Using r2SCAN in the unnamed plane-wave code, we look for the share of Si replaced by Ge that brings the mean nearest-neighbour distance of VW2Si6 (C2/m) to 2.543 Å, with a tolerance of 0.005 Å. The available settings are limited to 0, 33.3, 50, 83.3 and 100 %.

Our first try is at 100 %, which gives 2.649 Å. The first run already used a setting at one end of the range, and its result came out too high. That leaves only the settings on one side, so the next run uses 83.3 %, which gives 2.620 Å. Drawing a straight line through the last two results, we expect the target near 39 %. We take the closest available setting, 33.3 %, and get 2.571 Å. A linear estimate from the last two runs points to about 5 %. The nearest setting we can use is 0 %, and it gives 2.544 Å. This lies within the tolerance around the target of 2.543 Å, and the search stops after four runs.